Using PET-OMat-S+D3(BJ) in UPET 0.3.1, candidates from 12 crystals that contain molybdenum are calculated in turn to find an elastic constant C11 of 255 GPa, within 4 GPa. Each candidate and its volume per atom, computed earlier:

| candidate | structure | volume per atom (Å³) |
|---|---|---|
| WMoTe2S2 | P-6m2 | 20.53 |
| Mo2TeSeS2 | R3m | 19.41 |
| Mo4Te4Se3S | P3m1 | 21.59 |
| MoTeSe | P6_3mc | 21.79 |
| TaVMo2O11 | R3m | 15.07 |
| CdMoSiO6 | P312 | 11.39 |
| Na2MoSnO6 | R-3 | 11.79 |
| Mo4Te2Se3S3 | P3m1 | 19.84 |
| Mo4Te3Se5 | P3m1 | 21.28 |
| WMo3Se2S6 | P-6m2 | 18.06 |
| MoTeSe | P-6m2 | 21.84 |
| ZrMo2O8 | P-3m1 | 16.60 |

For crystals that contain molybdenum, earlier calculations found a lower elastic constant C11 mostly where the volume per atom is larger. The next candidate is picked on that basis.

The search begins with Mo4Te2Se3S3, whose elastic constant C11 is 176 GPa. That is below the target, so the next candidate should have a smaller volume per atom: TaVMo2O11, whose volume per atom is 15.07 Å³. It gives 152 GPa. Contrary to the rule of thumb, TaVMo2O11 moved away from the target, so the volume per atom is not all that matters. The search continues. Since the value is too low, CdMoSiO6 is tried next for its smaller volume per atom of 11.39 Å³. It gives 300 GPa. Following a straight line through the last two results, a volume per atom of about 12.51 Å³ should fit. Na2MoSnO6, with 11.79 Å³, is the nearest remaining and gives 255 GPa. Found after four runs: this crystal is within the tolerance of the target value.